## NbWS4 (P-6m2): the biaxial strain in the (0001) plane required for a given density

Calculations with PBE+D3(BJ) in VASP were used to find the biaxial strain in the (0001) plane at which NbWS4 (P-6m2) has a density of 6.117 g/cm³, within 0.020 g/cm³. No runs can be made at settings other than 0, +1, +2 and +3 %.

The search was started at 0 %, where 6.229 g/cm³ was obtained. The run so far gave a value that is too high, and stretching a crystal usually lowers its density. This points towards +1 %, which was run next and gave 6.114 g/cm³. This agrees with the target of 6.117 g/cm³ within the tolerance. In total, two runs were made.